Among 13 crystals of space group R3 that contain oxygen, we look for one with a band gap of 1.682 eV, to within 0.090 eV. Each candidate is calculated in turn, with PBEsol in GPAW.

The table lists the formation energy of each candidate, as known from earlier calculations.

| candidate | formation energy (eV/atom) |
|---|---|
| MgZn2O3 | -1.8633 |
| Hf2ZnHgO6 | -2.3788 |
| TiNi2SnO6 | -1.6474 |
| NiPbBi2O6 | -0.9990 |
| Sc2RuBiO6 | -2.2051 |
| VAl2BiO6 | -2.2871 |
| AlGa3O6 | -2.2068 |
| WSn3Pb3O12 | -1.5804 |
| Pt3TeO6 | -0.2646 |
| ZrTiCd2O6 | -2.3615 |
| NbMn2RuO6 | -1.6265 |
| ScAlSnPbO6 | -2.3277 |
| FeNiBi2O6 | -1.1299 |

For crystals of space group R3 that contain oxygen, earlier results suggest a simple rule: a higher formation energy mostly means a smaller band gap. We follow it here.

The first candidate, Sc2RuBiO6, comes out at 0.000 eV.

Below the target, so we choose Hf2ZnHgO6, whose formation energy of -2.3788 eV/atom is lower, and obtain 1.708 eV.

This is the crystal we were looking for, found after two runs.